At which strain along [0001] under uniaxial stress the volume per atom of ZrN (NiAs type) comes to 12.11 Å³, within 0.01 Å³, is settled here by calculations with r2SCAN in VASP. Within this work, runs are possible at -1, -0.5, 0, +0.5 and +1 % and at no other settings.

Starting at 0 %, the calculation gives 12.07 Å³. It is known that stretching a crystal usually gives it more volume. With the present value too low, the next run therefore uses +0.5 %, which yields 12.11 Å³. With this value inside the tolerance, the search is complete after two runs.